Calculations with PBEsol in VASP 6.6.1 are used to find the biaxial strain in the (001) plane that brings the in-plane stress of Hf2Ta3Nb2C7 (I4mm) to 6.17 GPa within 2.00 GPa. Calculations are available only at the following settings: -2, -1, +1 and +2 %.

The search begins at -2 %, which gives -17.66 GPa.

With the result too low, the next setting is chosen on the side indicated by physics: more stretching needs more tensile stress. The run at +1 % returns 7.27 GPa.

This is within the tolerance of the target, and the search ends.

Interpolated between the runs, the setting for exactly 6.17 GPa is about +0.87 %.